## A screen of crystals that contain nickel for a chosen elastic constant C13

The target is an elastic constant C13 of 131.86 GPa, within 4.00 GPa, and the candidates are 10 crystals that contain nickel. Calculations with PBEsol in SIESTA 5.4.2 are run for one candidate after another. Earlier calculations provide the formation energy for every candidate, as shown in the following table.

| candidate | formation energy (eV/atom) |
|---|---|
| NiPdBi2 (P-3m1) | -0.072 |
| Li4NiHg2Sn (R3m) | -0.381 |
| NiCu6Pt (P4/mmm) | -0.042 |
| NiCu2PbS4 (I-4) | -0.272 |
| SrNiF6 (R-3m) | -2.669 |
| InNi2Cu (P4/mmm) | -0.028 |
| NiCu2Ag (I-4m2) | 0.163 |
| Al4Ni3Pt (R3) | -0.743 |
| AlNi (R-3m) | -0.408 |
| Al2NiRu (P4/mmm) | -0.682 |

For crystals that contain nickel, earlier results indicate that the elastic constant C13 is mostly higher where the formation energy is higher. The search uses this to decide which candidate to try.

1. For the first candidate, NiCu6Pt, the calculation gives 182.98 GPa.
2. Because the value is too high, the search turns to Al4Ni3Pt, which has a lower formation energy (-0.743 eV/atom). The calculation gives 129.85 GPa.

The search is complete after two runs, because this crystal matches the target within the tolerance.